Finding the biaxial strain in the (010) plane that gives Si3Ge3N8 (C2) a target mean nearest-neighbour distance

For Si3Ge3N8 (C2), find the biaxial strain in the (010) plane that gives a mean nearest-neighbour distance of 1.780 Å, to within 0.001 Å. You compute each setting with MACE-MPA-0 in MACE 0.3.16. You can run the calculation only at 0, +0.75, +1.5 and +2.25 %.

The first run, at 0 %, gives 1.776 Å. The current value is too low. From physics we know that stretching a crystal usually moves its atoms apart, so +0.75 % is the sensible next choice. It yields 1.780 Å. This lies within the tolerance, so the search stops.